For ZrO2 (P2_1/c), the biaxial strain in the (001) plane is varied until the density equals 5.985 g/cm³ within 0.020 g/cm³. All runs use PBEsol in Quantum ESPRESSO. Runs are restricted to the settings -3, -1.5, 0, +1.5 and +3 %.

The first run is made at 0 %. Result: 5.865 g/cm³. The value so far is too low. Since stretching a crystal usually lowers its density, -3 % was run next. It gave 6.039 g/cm³. The last two runs, joined by a straight line, point to about -2.1 %. At -1.5 %, the nearest available, 5.950 g/cm³ is obtained. -3 % and -1.5 % are neighbouring settings. The target of 5.985 g/cm³ lies between their results, but neither is within the tolerance. The closest is -1.5 %, with 5.950 g/cm³. Linear interpolation between the two results puts the target at about -2.1 %.